Among 9 crystals of space group P4mm, which one reaches a maximum zone-centre phonon frequency without LO shift of 607.79 cm⁻¹, within 20.00 cm⁻¹? Candidates are calculated one by one with PET-OMat-S+D3(BJ) in UPET.

Already known for every crystal is the mean atomic mass, given in the table below.

| candidate | mean atomic mass (u) |
|---|---|
| CsTlICl | 124.91 |
| BaSr2AsP | 83.69 |
| YScIn2N4 | 52.44 |
| BaCa2AsP | 64.68 |
| BaCd2AsP | 93.61 |
| YScAl2N4 | 30.48 |
| K2Ag2TeSe | 83.42 |
| BaMg2AsP | 58.37 |
| YScGa2N4 | 41.17 |

To pick the next candidate, it helps that earlier results for crystals of space group P4mm show the maximum zone-centre phonon frequency without LO shift mostly falling as the mean atomic mass rises: a higher mean atomic mass tends to mean a lower maximum zone-centre phonon frequency without LO shift.

I began with BaSr2AsP and got a maximum zone-centre phonon frequency without LO shift of 260.61 cm⁻¹. Since the result is below the target, I picked YScGa2N4, with a lower mean atomic mass of 41.17 u, and got 744.82 cm⁻¹. Based on a straight line through the previous two results, a mean atomic mass of about 53.20 u should do it. That makes YScIn2N4 (52.44 u) the best choice left, and it gives 610.79 cm⁻¹. This crystal matches 607.79 cm⁻¹ within tolerance, which ends the search.